For FeCo6Pt (P4/mmm), the question is which biaxial strain in the (110) plane yields a mean nearest-neighbour distance of 2.5004 Å within 0.0020 Å. Calculations with PET-OMat-S, carried out in UPET 0.3.1, provide the answer. It should be kept in mind that the calculations were restricted to -1.5, -0.75, 0, +0.75 and +1.5 %.

We begin at 0 %, where the calculation yields 2.5130 Å. The current value is too high, and the physics offers a clear guide here: stretching a crystal usually moves its atoms apart. Following this, the search turns to -1.5 %, where the value is 2.4847 Å. The last two runs, joined by a straight line, point to roughly -0.67 %. At -0.75 %, the closest setting available, the value is 2.4996 Å. That result is close enough to the target, so no further runs are needed. In total the search took three runs.